## Searching among crystals that contain rhenium for a given formation energy

Calculations with PBE+D3(BJ), carried out in VASP for one candidate after another, are used to find which of 14 crystals that contain rhenium has a formation energy of −0.8556 eV/atom within 0.0300 eV/atom. Each candidate has a mean nearest-neighbour distance known from earlier calculations. These values appear in the following table.

| candidate | mean nearest-neighbour distance (Å) |
|---|---|
| ReMoSe2S2 (Pm) | 2.4269 |
| ReMoTe2S2 (Pm) | 2.4912 |
| ReTeSe (R3m) | 2.5842 |
| ReW3Se3S5 (P3m1) | 2.4470 |
| Nb2Re2TeSe7 (Pm) | 2.5605 |
| Pt2Re2TeSe7 (Pm) | 2.5228 |
| HfReSe4 (P2/m) | 2.5686 |
| ReWMo2S8 (P3m1) | 2.4002 |
| ReWMo2S8 (Imm2) | 2.3953 |
| Re2Te2SeS (P3m1) | 2.5425 |
| NbReMo2S8 (Pm) | 2.3975 |
| ReMoS4 (P-3m1) | 2.3960 |
| ReSeS (P-3m1) | 2.4339 |
| ReMoSe4 (C2/m) | 2.5135 |

Among crystals that contain rhenium, a larger mean nearest-neighbour distance has mostly gone together with a higher formation energy in earlier results, and the search makes use of this.

The first candidate is ReMoSe2S2, whose formation energy comes out at −0.5625 eV/atom.

This is too high, so a crystal with a smaller mean nearest-neighbour distance comes next: ReWMo2S8 (Imm2), with 2.3953 Å. It gives −0.8363 eV/atom.

This crystal is the one sought, and the search ends after two runs.